We look for the strain along the line at right angles to a shortest lattice vector under uniaxial stress that brings the maximum zone-centre phonon frequency without LO shift of HfS2 (single layer) to 324.6 cm⁻¹, within 0.4 cm⁻¹, using MACE-MPA-0 calculations in MACE 0.3.16. We can compute the crystal only at 0, +0.75, +1.5 and +3 %.

The search opens at +0.75 % with a result of 322.5 cm⁻¹.

Too low. To find the direction, we add a run at 0 % and obtain 324.5 cm⁻¹. This result lies close enough to the target of 324.6 cm⁻¹, and the search ends after two runs.